Calculations with PBE+D3(BJ), run in VASP 6.6.1, are used to find the strain along [001] under uniaxial stress that gives VMo3S8 (Imm2) a volume per atom of 17.13 Å³ within 0.01 Å³. Only the settings 0, +0.5, +1 and +1.5 % are available for runs.

A first run is made at +0.5 %. It gives 17.02 Å³. As stretching a crystal usually gives it more volume, and the present result is too low, the setting +1 % lies on the appropriate side. Its run gives 17.08 Å³.

From a straight line through the last two points, about +1.42 % is expected to meet the target. The nearest setting is +1.5 %, and it gives 17.13 Å³. The result lies within the tolerance of the target value, so the search is complete after three runs.

The runs described above are tabulated here in chronological order.

| strain (%) | volume per atom (Å³) |
|---|---|
| 0.5 | 17.02 |
| 1 | 17.08 |
| 1.5 | 17.13 |